The target is a minimum direct gap of 3.56 eV for Si3SnO8 (Immm), to within 0.01 eV. Runs with PBEsol in CP2K at different values of the strain along [100] under uniaxial stress are used to locate it. Structural relaxation had been done separately, with r2SCAN, prior to the calculations reported here. We were able to run the calculations at -2.25, -1.5, -0.75 and 0 %, and at no other settings.

At -1.5 %, the starting point, the result is 3.64 eV. Because the value lies above the target and the direction is not yet known, we add a run at -2.25 %. It yields 3.72 eV. Drawing a straight line through the two most recent points gives roughly -0.75 % for the target. The closest setting we can use is -0.75 %, and it yields 3.56 eV. This is within the tolerance, and the search ends with three runs in total.